### Locating a crystal with a given maximum atomic spin moment among crystals of space group R-3m

Using VASP with PBEsol, we calculate the maximum atomic spin moment of 11 crystals of space group R-3m, one at a time, looking for a value of 2.604 μB within 0.060 μB. The crystal structures had been relaxed with PBE before these calculations were carried out. Earlier calculations give the density of states near the Fermi level of each candidate, as listed in the table below.

| candidate | DOS within 0.2 eV of the Fermi level (states/eV per atom) |
|---|---|
| Co2Cu3 | 0.914 |
| NiPd | 1.680 |
| FeNi4Au2 | 1.457 |
| Li2FeIrO4 | 0.672 |
| CoRh | 1.509 |
| CoRu4 | 1.300 |
| Fe3Co2 | 0.803 |
| Fe3Ni2 | 1.199 |
| GaFe2Ag4Si | 1.100 |
| FeRu | 1.234 |
| Mn2GaTlCo4 | 0.786 |

In earlier results for crystals of space group R-3m, crystals with a higher density of states near the Fermi level have usually had a smaller maximum atomic spin moment. The search makes use of this trend.

We start with Co2Cu3. Its maximum atomic spin moment is calculated to be 1.610 μB. This is too low, so the next candidate should have a lower density of states near the Fermi level: Li2FeIrO4, with 0.672 states/eV per atom. It gives 3.903 μB. A straight line through the last two results puts the target at a density of states near the Fermi level of about 0.809 states/eV per atom. Of the remaining candidates, Fe3Co2 comes nearest (0.803 states/eV per atom), and it gives 2.595 μB. That matches the target of 2.604 μB within the tolerance, and the search is complete after three runs.